## Memo: which of the crystals that contain scandium meets the wanted mean nearest-neighbour distance

Goal: among 15 crystals that contain scandium, find one with a mean nearest-neighbour distance of 2.06 Å within 0.04 Å. The mean nearest-neighbour distance is computed with MACE-MPA-0 in MACE for one candidate after another.

I start from the mean atomic mass, which is available for all candidates:

```json
[
  {"candidate": "Sc2AlGa", "structure": "Cmmm", "mean atomic mass (u)": 46.7},
  {"candidate": "Y2ScAl3N6", "structure": "P3m1", "mean atomic mass (u)": 32.3},
  {"candidate": "LaScTa2S8", "structure": "Cm", "mean atomic mass (u)": 66.9},
  {"candidate": "Sc2O3", "structure": "R-3c", "mean atomic mass (u)": 27.6},
  {"candidate": "Sc2GaIn2Sb5", "structure": "Imm2", "mean atomic mass (u)": 99.8},
  {"candidate": "Sc2Ta2GaAs", "structure": "F222", "mean atomic mass (u)": 99.4},
  {"candidate": "Sc3NO3", "structure": "R-3m", "mean atomic mass (u)": 28.1},
  {"candidate": "Lu2YSc3O9", "structure": "P3m1", "mean atomic mass (u)": 47.8},
  {"candidate": "Sc2ZnSiO6", "structure": "P-6m2", "mean atomic mass (u)": 27.9},
  {"candidate": "YSc5N6", "structure": "C2/m", "mean atomic mass (u)": 33.1},
  {"candidate": "YSc3AlN5", "structure": "I4mm", "mean atomic mass (u)": 32.1},
  {"candidate": "Sc4GaIn2N7", "structure": "Imm2", "mean atomic mass (u)": 41.2},
  {"candidate": "YSc2InN4", "structure": "C2/m", "mean atomic mass (u)": 43.7},
  {"candidate": "La2ScRuO6", "structure": "P4/mmm", "mean atomic mass (u)": 52.0},
  {"candidate": "ScBO3", "structure": "Pmmn", "mean atomic mass (u)": 20.8}
]
```

Among crystals that contain scandium, a higher mean atomic mass has mostly gone with a larger mean nearest-neighbour distance in earlier results, so I chose the next candidate on that basis.

First run: La2ScRuO6, giving 2.17 Å.

The value lies above the target, which points to a lower mean atomic mass. The next candidate is YSc2InN4, with 43.7 u, and it yields 2.29 Å.

Contrary to the rule, YSc2InN4 ends up further from the target. Mean atomic mass does not decide everything, and the search goes on. Since the result is above the target, I picked a crystal with a lower mean atomic mass: Sc3NO3, at 28.1 u. It gives 2.07 Å.

The result meets the target value 2.06 Å, so this is the crystal I was looking for.